Using PBEsol in the unnamed plane-wave code, we calculate the Debye temperature of 14 crystals that contain oxygen one by one until a value of 692.07 K, within 10.00 K, turns up.

The candidates and their volume per atom, as found in earlier calculations, are these:

| candidate | volume per atom (Å³) |
|---|---|
| Ti2SiGeO8 (I-4m2) | 10.06 |
| Ba2CaTi3O9 (P-3m1) | 12.13 |
| YSc3O6 (Pmn2_1) | 10.82 |
| Sr3TaGa3Si2O14 (P321) | 13.09 |
| BaTiO3 (R3m) | 12.70 |
| Ta2O5 (Pmmn) | 13.78 |
| MgTi2PbO6 (Pmm2) | 12.67 |
| Ba3Sc2O6 (I4/mmm) | 16.34 |
| Li2PtO2 (Immm) | 10.38 |
| InWO3 (cubic perovskite) | 12.44 |
| WSn3O8 (Immm) | 12.26 |
| CrReO4 (P-43m) | 13.43 |
| LuAlIn2O6 (R3) | 11.67 |
| NbInO4 (I-4m2) | 13.90 |

Earlier results for crystals that contain oxygen show that those with a larger volume per atom mostly have a lower Debye temperature. We use this to guide the choice.

Candidate one: BaTiO3. Result: 445.81 K. Because the result is too low, Ti2SiGeO8 is calculated next. Its volume per atom of 10.06 Å³ is smaller, and it yields 694.81 K. This crystal meets the target, and the search ends after two runs.